Finding a target mean nearest-neighbour distance among crystals of three elements

Which of these 12 crystals of three elements has a mean nearest-neighbour distance of 2.12 Å, to within 0.03 Å? We find out by calculating candidates one after another with r2SCAN in the unnamed code.

Here is the known mean atomic mass for every candidate.

```
candidate                  mean atomic mass (u)
Al3InN4 (Pm-3m)                           31.47
GaIn2Sb3 (I-4m2)                         110.77
InBiS2 (P-6m2)                            96.98
InCu4Au (F-43m)                           94.33
Zn4TeS3 (P-43m)                           60.66
Sn3PbSe4 (Pm-3m)                         109.90
CsGeI3 (cubic perovskite)                117.25
Ca3GeSe4 (Pmmm)                           63.59
SrPd2Ge2 (I4/mmm)                         89.14
MgGeP2 (I-42d)                            39.72
Al5Cu3Ru2 (P4/mmm)                        52.77
LaInO (P4/nmm)                            89.91
```

Within crystals of three elements, the mean nearest-neighbour distance is mostly larger when the mean atomic mass is higher, based on earlier results. We lean on that here.

First up is LaInO, with a mean nearest-neighbour distance of 2.64 Å. That is too high, so we move to a crystal with a lower mean atomic mass: Al3InN4, at 31.47 u. It gives 2.12 Å. This crystal fits the requirement, which wraps up the search after two runs.